Finding which of the 10 crystals with the half-Heusler structure has a band gap of 3.08 eV, within 0.10 eV, meant calculating the candidates one after the other, which I did with SCAN in VASP. The geometries come from an earlier relaxation with PBE, not from these calculations. Below is a table of the candidates with their mean atomic mass, known in advance.

```
candidate	mean atomic mass (u)
LiZnN	28.78
CdAuSb	143.71
LiAgS	48.96
CoMoSi	60.99
NaLiS	20.66
LaOF	57.97
ScAuGe	104.85
NiPdSi	64.40
YbPdBi	162.82
NaLiSe	36.30
```

The choice was guided by earlier results for crystals with the half-Heusler structure, where those with a higher mean atomic mass mostly have a smaller band gap.

The search began with YbPdBi, at 0.00 eV. The value fell short, so I went on to ScAuGe, whose mean atomic mass of 104.85 u is lower. It came out at 0.43 eV. That is too low, so next I took a crystal with a lower mean atomic mass: NaLiSe, whose mean atomic mass is 36.30 u. It gave 3.08 eV. That matches 3.08 eV, so this crystal is the one the search was after.